# Finding a target work function among films with (010) faces that contain carbon

Using PBE in Quantum ESPRESSO, the work function was calculated for one candidate at a time, to find which of 9 films with (010) faces that contain carbon reaches 3.34 eV, within 0.06 eV. For reference, here is the mean nearest-neighbour distance of every candidate, taken from previous calculations.

```
candidate	crystal structure	film	mean nearest-neighbour distance (Å)
TiNb2C3(010)	Immm	4.4 Å	2.126
ZrHf2MoC4(010)	C2/m	8.1 Å	2.151
ZrHf4C2N3(010)	Imm2	4.6 Å	2.208
TaNbCN(010)	Cm	9.0 Å	2.148
Nb3CN2(010)	Immm	8.8 Å	2.157
Ta2WCN2(010)	Amm2	13.8 Å	2.047
HfTiC2(010)	Pmmn	4.5 Å	2.145
Ta3CN2(010)	Amm2	4.6 Å	2.024
Zr3CN2(010)	Immm	4.6 Å	2.224
```

The choice is guided by earlier results for films with (010) faces that contain carbon. In these, crystals with a larger mean nearest-neighbour distance mostly have a smaller work function.

A first calculation for HfTiC2(010) yields a work function of 3.41 eV.

Since the value is too high, the next candidate should have a larger mean nearest-neighbour distance. That is ZrHf2MoC4(010), at 2.151 Å, and it yields 3.41 eV.

Above the target, so the search turns to a larger mean nearest-neighbour distance. For Nb3CN2(010), with a mean nearest-neighbour distance of 2.157 Å, the result is 3.27 eV.

Result: none. Judging by the results so far and the search rule, the mean nearest-neighbour distance of the wanted crystal should be between 2.151 Å and 2.157 Å. No candidate left to try has a mean nearest-neighbour distance in that range. The best result, 3.27 eV, belongs to Nb3CN2(010).